Finding the right strain along [100] under uniaxial stress for a chosen transverse strain in FeSi2 (P4/mmm)

The goal is a transverse strain of 0.16 % for FeSi2 (P4/mmm), give or take 0.03 %. The question is what strain along [100] under uniaxial stress gets there. We use PBE calculations in VASP to find out. Runs were possible at a fixed set of settings only. These were -1.5, -0.75, +0.75 and +1.5 %.

The search begins at +1.5 %, with a result of -0.27 %. It is known that a crystal that is stretched in one direction usually shrinks across it. With the value too low, the search turns to -0.75 %. The result there is 0.14 %. That meets the target of 0.16 %, so the search is over.